The volume per atom of crystals of space group I-4m2 that contain carbon compared with a target value

The task is to find, among 11 crystals of space group I-4m2 that contain carbon, one with a volume per atom of 12.80 Å³, to within 0.30 Å³. Each candidate is calculated separately with PBEsol in GPAW 26.7.0.

The mean atomic mass of each candidate is already known and is listed in the table below.

| candidate | mean atomic mass (u) |
|---|---|
| GeSn3C2 | 75 |
| Ge5C | 63 |
| ZrHfC2O8 | 35 |
| HfTaNb2C4 | 74 |
| Si3GeC2 | 30 |
| Sn2CO2 | 56 |
| TiNbCN | 42 |
| Ti4CN | 36 |
| Hf2Ti2CN | 80 |
| Hf4CN2 | 108 |
| TiMoC | 52 |

Within crystals of space group I-4m2 that contain carbon, the volume per atom has mostly been larger where the mean atomic mass is higher, according to earlier results. This rule, limited to crystals of space group I-4m2 that contain carbon, steers the choice of candidates. We begin with TiNbCN. Its volume per atom comes out as 10.23 Å³. Since the result lies below the target, we turn to a crystal with a higher mean atomic mass. This is Ge5C, at 63 u, and it gives 18.90 Å³. A linear estimate from the last two results places the target near a mean atomic mass of 48 u. The closest remaining candidate is TiMoC, at 52 u. It gives 12.63 Å³. That is within the tolerance of the target, and this crystal is the one we wanted.